The target was a band gap of 2.86 eV, with a tolerance of 0.20 eV, and the candidates were 12 crystals of space group C2. Each run used PBE0 in VASP 6.6.1 and covered a single candidate. We took the crystal structures as previously relaxed with r2SCAN.

The known mean atomic mass of each candidate is given below.

| candidate | mean atomic mass (u) |
|---|---|
| Ti2SnO6 | 34 |
| Mg3Zn3Al4N8 | 27 |
| Cd2HgTeSeS | 111 |
| Si2SnCO8 | 26 |
| Mg3Zn3Ga4N8 | 37 |
| Si2GeSnO8 | 31 |
| CdHg5Te2Se2S2 | 133 |
| AlGa2In3Sb4P2 | 88 |
| Mg3Zn3In4N8 | 47 |
| Ga3InCd2S8 | 58 |
| TiHg4GeSe8 | 111 |
| Cd2SiGeAs2P2 | 67 |

For crystals of space group C2, earlier results indicated that a higher mean atomic mass mostly went with a smaller band gap. We used this to choose among the candidates.

The search started with Mg3Zn3Al4N8. Its band gap was 3.96 eV. Since the last result was too high, a candidate with a higher mean atomic mass was taken. For Mg3Zn3In4N8 (47 u), 1.70 eV was obtained. According to a straight line through the two latest points, the target corresponded to a mean atomic mass near 37 u. We chose Mg3Zn3Ga4N8, whose mean atomic mass of 37 u came closest, and obtained 3.05 eV. With the value inside the tolerance around the target of 2.86 eV, this crystal was the answer, found after three runs.